Which of the 14 films with (010) faces that contain phosphorus has a work function of 5.220 eV, give or take 0.030 eV? I checked one candidate at a time with PBEsol calculations in VASP. Earlier calculations already give the mean nearest-neighbour distance of every candidate, listed below.

\begin{tabular}{lrrr}
\hline
candidate & crystal structure & film & mean nearest-neighbour distance (Å) \\
\hline
Co2P(010) & Pnma & 3.5 Å & 2.1617 \\
Al6SbAsP4(010) & Cm & 6.0 Å & 2.3782 \\
TiMoP2(010) & Imm2 & 6.6 Å & 2.4346 \\
Fe3B10P2(010) & – & 8 Å, P at the surface & 1.7838 \\
Pd3P(010) & Pnma & 7.4 Å & 2.2810 \\
Nb2AsP(010) & Imm2 & 6.8 Å & 2.4939 \\
Co3B2P(010) & – & 11 Å, P at the surface & 2.0521 \\
NiP(010) & Pbca & 3.4 Å & 2.1695 \\
TaNbAsP(010) & Imm2 & 3.4 Å & 2.4374 \\
Fe2Sb3P(010) & – & 13 Å, P at the surface & 2.3854 \\
Ga3SbAsP(010) & Imm2 & 6.1 Å & 2.4353 \\
Al5SbAs2P2(010) & Imm2 & 6.0 Å & 2.4225 \\
TaNbP4(010) & Cm & 6.5 Å & 2.3765 \\
TaNb3As2P2(010) & Cm & 5.1 Å & 2.4680 \\
\hline
\end{tabular}

To choose, I relied on what earlier results show for films with (010) faces that contain phosphorus: where the mean nearest-neighbour distance is larger, the work function is mostly smaller.

Starting with Co3B2P(010), I got a work function of 5.084 eV.

With the result too low, Fe3B10P2(010) came next because of its smaller mean nearest-neighbour distance (1.7838 Å). It gave 5.222 eV.

Since this is within the tolerance, this crystal is the answer, found after two runs.